Runs with PBE in VASP were carried out on GdVO4 (I4_1/amd) to find the biaxial strain in the (001) plane that gives an in-plane stress of 3.822 GPa, within 0.400 GPa. Only the settings -2, -1, +1 and +2 % are available for the runs.

A first run was made at −1 %, giving −2.227 GPa.

The result so far is too low. Given that more stretching needs more tensile stress, the appropriate next setting is +2 %, and the value obtained with it is 3.674 GPa. As the target is reached within the tolerance, the search is stopped. Two runs were made in all.